Strain along [010] under uniaxial stress needed for a target mean nearest-neighbour distance of ZrNbNi2 (Pm)

The question is at which strain along [010] under uniaxial stress the mean nearest-neighbour distance of ZrNbNi2 (Pm) comes to 2.5333 Å, within 0.0020 Å. The runs use r2SCAN in VASP. Calculations can be done at -3.6, -2.4, -1.2 and 0 % and at no other setting.

At 0 %, the first run gives 2.5676 Å. The value is too high. We know that stretching a crystal usually moves its atoms apart. So we move to -1.2 %. The result is 2.5560 Å. The last two runs define a straight line. It meets the target near -3.5 %. The closest setting is -3.6 %, which gives 2.5330 Å. This is within the tolerance. The search ends.